**Screening crystals of space group Pm for a target Debye temperature**

Calculations with PET-OMat-S in UPET are used to identify which of 10 crystals of space group Pm has a Debye temperature of 393 K, within 9 K. The candidates are treated one at a time.

The volume per atom of each candidate is known from earlier calculations and is listed below.

<table>
<tr><th>candidate</th><th>volume per atom (Å³)</th></tr>
<tr><td>Co4SiGe3</td><td>12.904</td></tr>
<tr><td>AlInAg2Se4</td><td>27.566</td></tr>
<tr><td>Al2CoCu7</td><td>12.340</td></tr>
<tr><td>Co6NiPd</td><td>11.495</td></tr>
<tr><td>Al4NiPtIr2</td><td>13.937</td></tr>
<tr><td>CaY2TeSe3</td><td>30.429</td></tr>
<tr><td>MgZnCd2Se4</td><td>27.531</td></tr>
<tr><td>Co2Ni2SiGe</td><td>11.253</td></tr>
<tr><td>NiPtIr2Ge4</td><td>15.673</td></tr>
<tr><td>Co4CuIrWMo</td><td>12.384</td></tr>
</table>

For crystals of space group Pm, earlier results indicate that the Debye temperature is mostly lower where the volume per atom is larger. The choice of the next candidate follows this.

The first candidate is Co4CuIrWMo, whose Debye temperature comes out as 424 K. The result lies above the target. Moving to a larger volume per atom, the next candidate is NiPtIr2Ge4, at 15.673 Å³, and it gives 311 K. A straight line through the last two results puts the target at a volume per atom of about 13.286 Å³. Of the remaining candidates, Co4SiGe3 comes nearest (12.904 Å³), and it gives 390 K. The search is complete, since this crystal meets the target, 393 K.